Here we search for a formation energy of -2.863 eV/atom, within 0.100 eV/atom, among 17 crystals that contain hafnium. Candidates are calculated one at a time with r2SCAN in VASP 6.6.1. From earlier calculations we already know the mean nearest-neighbour distance of every candidate. Here they are:

| candidate | mean nearest-neighbour distance (Å) |
|---|---|
| Hf3Ge4Sn (P-43m) | 2.64 |
| BaSrZrHfO6 (P4mm) | 2.24 |
| HfC (P6_3mc) | 2.15 |
| HfSn3Se4S4 (R-3m) | 2.62 |
| HfVN2 (P-6) | 2.04 |
| Zr3HfC4 (Cmmm) | 2.34 |
| HfTaN (P31m) | 2.19 |
| HfTlIrRu (F-43m) | 2.81 |
| HfPt7Si8 (Pm) | 2.44 |
| Sr2HfSnO6 (I4/m) | 2.17 |
| HfTiSn2O6 (Amm2) | 1.97 |
| RbScHf2O6 (P4/mmm) | 2.12 |
| HfNbMo2N4 (P4/mmm) | 2.17 |
| HfSi2GeO8 (P3) | 1.65 |
| ZrHf3O8 (Amm2) | 2.06 |
| HfSiGeSnO8 (I-4m2) | 1.77 |
| Hf2NbC3 (I4/mmm) | 2.26 |

Earlier results tell us something useful here: among crystals that contain hafnium, the formation energy is mostly higher when the mean nearest-neighbour distance is larger. The choice of candidates follows this trend.

1. Starting with Zr3HfC4, we get a formation energy of -1.097 eV/atom.
2. The value is too high, so we choose HfTiSn2O6, which has a smaller mean nearest-neighbour distance of 1.97 Å. The calculation gives -2.626 eV/atom.
3. That is too high, so the next candidate should have a smaller mean nearest-neighbour distance: HfSiGeSnO8, with 1.77 Å. It gives -2.402 eV/atom.
4. The result for HfSiGeSnO8 is further off, although the rule of thumb said otherwise. This shows that the mean nearest-neighbour distance does not tell the whole story. We go on. Since we are above the target, we move to a smaller mean nearest-neighbour distance and try HfSi2GeO8, with a mean nearest-neighbour distance of 1.65 Å. This gives -2.822 eV/atom.

We are within the tolerance now, so the search stops here with this crystal after four runs.